Finding a crystal with a set density among crystals that contain oxygen

We searched 9 crystals that contain oxygen for a density of 7.9 g/cm³ within 0.2 g/cm³, running r2SCAN in GPAW on one candidate at a time.

The mean atomic mass was already known for each candidate and is listed below.

| candidate | structure | mean atomic mass (u) |
|---|---|---|
| NaHO | Cmcm | 13.3 |
| Ca2TaBiO6 | C2/m | 56.6 |
| LiO | P6_3/mmc | 11.5 |
| Ge2SnS2O4 | P1 | 43.6 |
| CaMgMn3O8 | Cm | 27.5 |
| ZrHfO4 | P2_12_12 | 55.6 |
| Mg6ZnCdO8 | P2/m | 28.2 |
| GaInCu2O4 | P-3m1 | 47.0 |
| ZrSnPb2O6 | Amm2 | 72.0 |

The choice was guided by earlier results for crystals that contain oxygen: a higher mean atomic mass mostly went with a higher density.

For the first candidate, LiO, the density came out as 2.3 g/cm³.

The result was below the target, so ZrSnPb2O6 came next, at a higher mean atomic mass of 72.0 u. It gave 8.4 g/cm³.

The value exceeded the target, so we moved to a lower mean atomic mass and took Ca2TaBiO6 (56.6 u), which gave 6.7 g/cm³.

The results from three runs and the search rule narrowed the mean atomic mass of the wanted crystal to between 56.6 u and 72.0 u. No untried candidate fell inside those bounds, so the search ended without a find. The closest value obtained was 8.4 g/cm³, for ZrSnPb2O6.